## How the biaxial strain in the (100) plane controls the minimum direct gap of Cd2SnO4 (Pbam)

Using VASP 6.6.1 and PBEsol, we look for the biaxial strain in the (100) plane at which the calculated minimum direct gap of Cd2SnO4 (Pbam) equals 0.472 eV, allowing a deviation of 0.006 eV. For this task, the runs have been set up at -2.4, -1.2, 0, +1.2 and +2.4 % and at no other settings.

The first calculation, at 0 %, yields 0.454 eV. The result falls short of the target. To find out which way to move, we need a second run, at +1.2 %, and this one gives 0.421 eV. A straight line through the last two runs reaches the target at about -0.7 %. The nearest available setting is -1.2 %, and it gives 0.484 eV. The search ends without a match. The neighbouring settings -1.2 % and 0 % give results on either side of the target of 0.472 eV, but neither falls within the tolerance. The closer of the two is -1.2 %, with 0.484 eV, and a straight line between the two results would reach the target at about -0.7 %.